The share of Co replaced by Ir at which CoSn (P6/mmm) reaches a desired volume per atom

This search asks which share of Co replaced by Ir gives CoSn (P6/mmm) a volume per atom of 17.950 Å³, to within 0.200 Å³. Each step is a PBEsol calculation in the unnamed plane-wave code. Each candidate setting must come from this list: 0, 33.3, 66.7 and 100 %.

The search opens at 100 % with a result of 19.591 Å³. The search starts at an extreme setting, and the value there is too high. That leaves only one direction to go. Setting 66.7 % comes next and yields 18.585 Å³. A linear estimate places the target around 46 %. We take the nearest setting, 33.3 %, and obtain 17.509 Å³. The search ends without a match. Settings 33.3 % and 66.7 % sit next to each other and their results enclose the target of 17.950 Å³, but each falls outside the tolerance. The best available is 33.3 %, giving 17.509 Å³. Interpolating linearly between the two puts the target at roughly 47 %.